Task: find the biaxial strain in the (100) plane that gives Mg3Zn5S8 (Pm) a volume per atom of 20.030 Å³, within 0.040 Å³. The answer comes from PET-OMAD-S calculations done in UPET. The available settings are -2, -1, 0, +1 and +2 %, and no others can be run.

The search starts at 0 %. The result is 20.440 Å³.
So far the result is too high. It is known that stretching a crystal usually gives it more volume. This points to -1 % as the next setting, which gives 20.223 Å³.
Drawing a straight line through the last two results puts the target near -1.9 %. The next run is at -2 %, the nearest setting available, and gives 20.007 Å³.
That meets the target within the tolerance, so the search finishes with three runs.